For InN (wurtzite), we search for the strain along [0001] under uniaxial stress that brings the volume per atom to 16.07 Å³ within 0.02 Å³. Each run is a PBE calculation in GPAW 26.7.0. Only the settings -1.5, 0, +1.5 and +3 % can be computed, and the search is restricted to these values.

Our starting point is 0 %, which gives 15.97 Å³. The result so far is too low, and stretching a crystal usually gives it more volume. On that basis the search continues with +3 %, which returns 16.21 Å³. The last two points, joined by a straight line, suggest about +1.2 %. We take the nearest available setting, +1.5 %, which gives 16.08 Å³. That is close enough to the target of 16.07 Å³, and the search stops after three runs.

The runs discussed above are listed in the table that follows, in the order they were performed.

```
strain (%)  volume per atom (Å³)
0                          15.97
3                          16.21
1.5                        16.08
```